We want to find the biaxial strain in the (0001) plane at which ZnCdTeSe (P3m1) has a strain normal to the plane of -0.416 %, give or take 0.070 %. To do so, we run calculations with Stillinger-Weber in LAMMPS 22 Jul 2025. Only the following settings can be computed: -1, -0.5, +0.5 and +1 %.

The search opens at -1 %, with a result of 0.759 %.

With the current result too high, physics offers a clear hint: a crystal that is stretched in a plane usually gets thinner across it. Following that hint, the search moves to -0.5 %, which gives 0.376 %.

A straight line through the last two runs reaches the target at about +0.53 %. The nearest available setting is +0.5 %, which gives -0.370 %.

That result lies within the tolerance, and the search ends here, after three runs.